Here the task is to tune the thickness of a film with (11-20) faces until the density of states near the Fermi level of NbW2CN2 (P-6m2) is 0.46 states/eV per atom, within 0.01 states/eV per atom. The runs are done with LDA in Quantum ESPRESSO 7.5. Keep in mind that runs exist for 4.3, 5.8, 7.2 and 8.7 Å only.

We start at 4.3 Å and get 0.73 states/eV per atom. Our first run sat at the end of the range of settings, and its value came out too high. Only settings on one side remain, so we try 5.8 Å next, which gives 0.49 states/eV per atom. The result moved the right way without reaching the target. A run further on, at 8.7 Å, gives 0.37 states/eV per atom. The target lies between the results at 5.8 Å and 8.7 Å, so the next run is at 7.2 Å, between the two. It gives 0.46 states/eV per atom. The result is within the tolerance, and the search is finished after four runs.

For reference, the following table collects every run from this section in the order they were done.

```
thickness (Å)  DOS within 0.2 eV of the Fermi level (states/eV per atom)
4.3                                                                 0.73
5.8                                                                 0.49
8.7                                                                 0.37
7.2                                                                 0.46
```